Adjusting pressure to reach a target minimum direct gap in ZnBeS2 (P-4m2)

Goal: find the pressure at which the minimum direct gap of ZnBeS2 (P-4m2) equals 4.30 eV to within 0.01 eV. Method: G0W0@PBE calculations in VASP. The structures used here are not relaxed with the same method. They were relaxed earlier with PBEsol. Only the following settings can be used in a run: 0, 1.5, 3 and 6 GPa.

The first setting tried is 1.5 GPa, which gives 4.38 eV. Too high. A single run does not say which way to change the setting, so the next run is at 0 GPa. It gives 4.41 eV. A straight line through the last two runs reaches the target at about 5.5 GPa. The nearest available setting is 6 GPa, and it gives 4.31 eV. This is within the tolerance, so the search ends.